### Looking through crystals that contain gallium for a wanted effective electron mass

Search over 11 crystals that contain gallium for an effective electron mass of 0.58 mₑ, to within 0.02 mₑ. Calculations: LDA in VASP, one crystal at a time.

Table of band gaps for the candidates, taken from earlier calculations:

| candidate | band gap (eV) |
|---|---|
| TaGaO4 (P3_121) | 4.5 |
| Al2Ga2InAs5 (Imm2) | 0.7 |
| AlGa4As5 (R3m) | 0.7 |
| GaInSeS (P-6m2) | 0.6 |
| AlGa4As5 (I-4) | 0.8 |
| La2GaInO6 (R-3) | 3.6 |
| ScAl2GaO6 (R3) | 4.7 |
| YScGaN3 (P3m1) | 0.7 |
| GaInCu2O4 (P2/m) | 0.8 |
| Ga4Sb2AsP (I-4) | 0.6 |
| AlGaIn2P4 (Pmm2) | 1.3 |

Within crystals that contain gallium, earlier results suggest that a larger band gap mostly means a larger effective electron mass. Candidates picked with that in mind. Started with TaGaO4. Its effective electron mass comes out at 0.67 mₑ. Result above target. Next candidate AlGaIn2P4, whose band gap of 1.3 eV is smaller. It gives 0.13 mₑ. A straight line through the last two results puts the target at a band gap of about 4.0 eV. Nearest of those left is La2GaInO6, at 3.6 eV, and it gives 0.57 mₑ. This crystal meets the target of 0.58 mₑ. Search ended after three runs.